Using SevenNet-l3i5 in SevenNet, we go through 12 crystals that contain tungsten one at a time, looking for a formation energy of −0.177 eV/atom within 0.020 eV/atom. The mean atomic mass is already known for every candidate, as listed below.

```
candidate,structure,mean atomic mass (u)
HfTi2WSi4,Pm,71.30
W4Si7Ge,Imm2,83.72
WMoSi4,Cmmm,65.36
ZrW3Si5,Cm,87.02
V2WCN2,Pm,54.29
TaWMo2As2P2,Pmm2,96.06
Nb3Ga2W3,R32,121.21
TiW4CN4,P3m1,85.13
CrW3MoN5,P3m1,76.95
NbV2W3,Cmmm,124.38
HfWC2,P-3m1,96.59
K2WBr3Cl3,Fmm2,67.57
```

We can use a trend from earlier results. For crystals that contain tungsten, the formation energy is mostly higher where the mean atomic mass is higher. We begin with TiW4CN4, which gives −0.396 eV/atom. Below the target, so we choose HfWC2, whose mean atomic mass of 96.59 u is higher, and obtain −0.164 eV/atom. This crystal meets the target, and we stop after two runs.